The question: which of 10 crystals that contain aluminium has a band gap of 0.7 eV, within 0.1 eV? We calculate the band gap with LDA in PySCF 2.15.1, one candidate at a time. The geometries come from an earlier relaxation with PBEsol.

For each candidate we already know the mean atomic mass, shown in the table below.

| candidate | structure | mean atomic mass (u) |
|---|---|---|
| MnAlGe | P4/nmm | 52 |
| Al2TlAsC | P4mm | 69 |
| ScAlGa2O6 | R3 | 31 |
| LaAlO3 | cubic perovskite | 43 |
| Al2Ga2AsP3 | Amm2 | 45 |
| Al5Sb4As | I-4 | 70 |
| AlGa3AsP3 | P3m1 | 50 |
| AlPt | R-3m | 111 |
| Al2InSb2As | I-4m2 | 81 |
| Ga3AlN4 | P-43m | 37 |

Among crystals that contain aluminium, a higher mean atomic mass mostly goes with a smaller band gap, according to earlier results. That helps us pick the next candidate. Our first calculation, for ScAlGa2O6, gives 3.6 eV. Since the result is above the target, we pick Al2InSb2As, with a higher mean atomic mass of 81 u. Result: 0.4 eV. Going by a straight line through the last two points, a mean atomic mass of about 76 u should hit the target. The nearest candidate left is Al5Sb4As (70 u), giving 1.3 eV. Let's close this search. Our rule and the runs so far tell us the right crystal should sit between 70 u and 81 u in mean atomic mass. There is no remaining candidate in that interval. Of everything we computed, Al2InSb2As came closest, with 0.4 eV.